### Adjustment of biaxial strain in the (100) plane to reach a chosen mean nearest-neighbour distance for Ni4SiGe3 (Pm)

At which biaxial strain in the (100) plane the mean nearest-neighbour distance of Ni4SiGe3 (Pm) reaches 2.322 Å, within 0.001 Å, is determined below by a series of PBEsol calculations in GPAW. The available runs are restricted to the settings 0, +1, +2 and +3 %.

The first run, at 0 %, gives 2.310 Å. As the current value is too low and stretching a crystal usually moves its atoms apart, the search moves to +1 %. The result there is 2.313 Å.

Moving further in the same direction, to +2 %, gives 2.318 Å, since the previous step was insufficient. A straight line through the last two runs reaches the target at about +2.8 %. The nearest available setting is +3 %, which gives 2.322 Å. The value is within the tolerance of the target, so the search stops here, after four runs in total.